Among 10 crystals of space group C222, I wanted to find one with a minimum direct gap of 4.85 eV, allowing 0.20 eV. Rather than calculating all of them, I computed the minimum direct gap with r2SCAN in VASP 6.6.1 for one candidate after another.

The table below gives the mean nearest-neighbour distance for each candidate, as obtained in earlier calculations.

| candidate | mean nearest-neighbour distance (Å) |
|---|---|
| ZrSi2O6 | 1.653 |
| TiSi2O6 | 1.636 |
| Sc4Cu2AsPSe4 | 2.511 |
| Zr2HfGeO8 | 1.976 |
| ScNb2AlO8 | 1.947 |
| HfSi2O6 | 1.649 |
| Hf2GeO6 | 1.824 |
| Y2Sc5AlN8 | 2.235 |
| Hf3SnO8 | 2.049 |
| ZrHf2GeO8 | 1.974 |

Among crystals of space group C222, a larger mean nearest-neighbour distance has mostly gone together with a smaller minimum direct gap in earlier results, and I let this guide my choice.

A first calculation, for Y2Sc5AlN8, gives 0.58 eV.

Since the value falls short of the target, the next candidate should have a smaller mean nearest-neighbour distance. I chose TiSi2O6 (1.636 Å) and obtained 4.68 eV.

I stop here, since this crystal meets the target of 4.85 eV.